# Crystals that contain gallium: search for a prescribed maximum zone-centre phonon frequency without LO shift

From a set of 9 crystals that contain gallium, a crystal with a maximum zone-centre phonon frequency without LO shift of 243.0 cm⁻¹ is sought, with a tolerance of 40.0 cm⁻¹. The maximum zone-centre phonon frequency without LO shift is computed for one candidate at a time using rev-vdW-DF2 in VASP. The table below lists the previously calculated mean nearest-neighbour distance for each of the candidates.

| candidate | mean nearest-neighbour distance (Å) |
|---|---|
| MgGa2H8 (P-3m1) | 1.618 |
| GaBN2 (Pmma) | 1.548 |
| Ga2TeSe (P-6m2) | 2.523 |
| Ga4C (P-43m) | 2.055 |
| GaN (zinc blende) | 1.959 |
| AlGaO3 (R3m) | 1.861 |
| Ga2AsBr (R3m) | 2.563 |
| GaSe (P-6m2) | 2.469 |
| SrGa2 (P6/mmm) | 2.811 |

In earlier results for crystals that contain gallium, those with a larger mean nearest-neighbour distance have mostly shown a lower maximum zone-centre phonon frequency without LO shift. The search makes use of this relation when selecting candidates. The first calculation is carried out for Ga2TeSe and yields a maximum zone-centre phonon frequency without LO shift of 283.5 cm⁻¹. This is too high, so a crystal with a larger mean nearest-neighbour distance is chosen next: Ga2AsBr, with a mean nearest-neighbour distance of 2.563 Å. It gives 266.6 cm⁻¹. With 266.6 cm⁻¹, Ga2AsBr satisfies the target, and no further candidates need to be calculated.